### Tuning the volume per atom of CoCuSiGe (Pm) through the strain along [010] under uniaxial stress

We look for the strain along [010] under uniaxial stress that gives CoCuSiGe (Pm) a volume per atom of 12.888 Å³, within 0.004 Å³, using PBEsol calculations in GPAW. The available runs cover -1.6, -0.8, 0, +0.8 and +1.6 % and nothing in between.

The search opens at 0 %, where the result is 12.931 Å³.

The value so far is too high. Since stretching a crystal usually gives it more volume, the next setting to try is −0.8 %, which gives 12.907 Å³.

Treating the change between the last two runs as linear, we expect the target near −1.43 %. The run at −1.6 %, the nearest available, gives 12.888 Å³.

This lies close enough to the target to end the search.